## Finding a crystal with a set band gap among crystals that contain oxygen

Among 8 crystals that contain oxygen, the aim was a band gap of 2.78 eV to within 0.10 eV. Each candidate was calculated in turn with HSE06@PBE in GPAW 26.7.0. All structures had first been relaxed with PBEsol. The table gives the mean atomic mass of each candidate, known in advance.

```
candidate,structure,mean atomic mass (u)
Hf3SnO8,Pmm2,65.2
Na2SiO3,Cmc2_1,20.3
La4SeS3O4,Cm,66.2
Si3SnO8,P3,27.6
Mg4SiPbO8,F-43m,32.9
HfZn4SiO8,I-4,42.6
BaNaNbSnO6,F-43m,46.8
MgAlIn3CdO8,R3m,45.4
```

The choice was guided by earlier results for crystals that contain oxygen: a higher mean atomic mass mostly went with a smaller band gap.

We started with BaNaNbSnO6, which gave 5.32 eV. Too high: the next choice was La4SeS3O4, whose mean atomic mass was higher at 66.2 u. The result was 2.00 eV. A linear estimate from the last two results gave a mean atomic mass of about 61.6 u. The closest remaining candidate was Hf3SnO8 (65.2 u), which gave 4.46 eV. The search closed after three runs without a result. Judged by the values obtained and the rule guiding the search, the mean atomic mass sought lay between 65.2 u and 66.2 u. None of the candidates not yet computed fell within those limits. The closest value was 2.00 eV, for La4SeS3O4.